### Searching crystals of space group Fd-3m for a wanted elastic constant C12

We're looking through 11 crystals of space group Fd-3m for an elastic constant C12 of 157.17 GPa, with a tolerance of 5.00 GPa. The elastic constant C12 of each candidate is calculated with r2SCAN in the unnamed code as we go. So we start from what earlier calculations give for the mean nearest-neighbour distance of each candidate:

| candidate | mean nearest-neighbour distance (Å) |
|---|---|
| SnSe2 | 2.721 |
| Pd | 2.706 |
| Ge3N4 | 1.921 |
| LiGa | 2.672 |
| AgNbO3 | 2.107 |
| VAgO3 | 1.990 |
| Ti2C | 2.102 |
| LiZn | 2.641 |
| Ge3Sb4 | 2.718 |
| TaAgO3 | 2.107 |
| AgPO3 | 1.853 |

So for crystals of space group Fd-3m, earlier results say the mean nearest-neighbour distance and the elastic constant C12 mostly move in opposite directions. A larger mean nearest-neighbour distance tends to mean a lower elastic constant C12, and we pick on that basis.

Starting with AgPO3, we get an elastic constant C12 of 178.84 GPa. The result exceeds the target, and the search turns to a larger mean nearest-neighbour distance. The choice is VAgO3, at 1.990 Å, which yields 141.79 GPa. Drawing a straight line through these two points, the target falls near a mean nearest-neighbour distance of 1.933 Å. Closest among the remaining crystals is Ge3N4 (1.921 Å), which gives 168.70 GPa. So this is where the search ends up after three runs. From the results so far and the rule we used to steer it, the crystal we want should have a mean nearest-neighbour distance between 1.921 Å and 1.990 Å, with 157.17 GPa as the goal. None of the candidates we haven't tried yet falls inside that range. The closest result was for Ge3N4, at 168.70 GPa.